Which pressure gives the wanted lattice parameter c for Al6CuPt (P4/mmm)

The question was which pressure brings the lattice parameter c of Al6CuPt (P4/mmm) to 7.43 Å, give or take 0.01 Å. I answered it with r2SCAN runs in VASP. We can only run it at 0, 3, 6 and 12 GPa.

I started at 0 GPa. That gave 7.65 Å. The value so far is too high. We know that pressure usually shortens the lattice parameters. So I tried 6 GPa next. It gives 7.52 Å. A straight line through the last two runs reaches the target at about 10.2 GPa. The nearest available setting is 12 GPa. It gave 7.43 Å. This lies within the tolerance of the target. The search took three runs.

All runs are in the table below, first to last.

```
pressure (GPa)	c (Å)
0	7.65
6	7.52
12	7.43
```